**Searching crystals that contain rhodium for a target elastic constant C12**

The target is an elastic constant C12 of 239.19 GPa, with a tolerance of 4.00 GPa. We compute candidates from 9 crystals that contain rhodium one after the other, using CHGNet 0.3.0 in the chgnet package.

We take the mean nearest-neighbour distance of each candidate from earlier calculations and collect it in the table below.

```
candidate   structure  mean nearest-neighbour distance (Å)
RhRu2       CdI2 type                                2.663
MgRh2O4        spinel                                2.047
K2NaRhF6        Fm-3m                                2.234
LaRh3B          Pm-3m                                2.323
AlRh        CsCl type                                2.603
CeRh3B          Pm-3m                                2.297
NbRh3      Cu3Au type                                2.764
HfRh3B          Pm-3m                                2.235
NdRh3B          Pm-3m                                2.309
```

For crystals that contain rhodium, earlier results link a larger mean nearest-neighbour distance with a higher elastic constant C12 in most cases. The next choice relies on this.

We start with NdRh3B. The calculation gives 113.37 GPa. Too low. Next comes RhRu2, with a larger mean nearest-neighbour distance of 2.663 Å. We obtain 238.27 GPa. The result lies within the tolerance. We take this crystal as the answer and end the search.